At which share of Hf replaced by Zr does the density of states near the Fermi level of HfRe2 (P6_3/mmc) reach 0.883 states/eV per atom, within 0.004 states/eV per atom? Calculations with vdW-DF-C09 in SIESTA are used to find out. Prior to the calculations, each structure was relaxed using r2SCAN. Only the settings 0, 25, 50, 75 and 100 % can be computed.

A first calculation at 50 % yields 0.905 states/eV per atom. The value is above the target, but the direction of change is not yet known. At 75 %, a second run gives 0.928 states/eV per atom. The last two runs, joined by a straight line, meet the target near 26 %. Of the available settings, 25 % is closest. It gives 0.885 states/eV per atom. With the target at 0.883 states/eV per atom, the result falls within the tolerance. The search therefore stops.

For reference, the runs are tabulated below in the sequence in which they were carried out.

| share replaced (%) | DOS within 0.4 eV of the Fermi level (states/eV per atom) |
|---|---|
| 50 | 0.905 |
| 75 | 0.928 |
| 25 | 0.885 |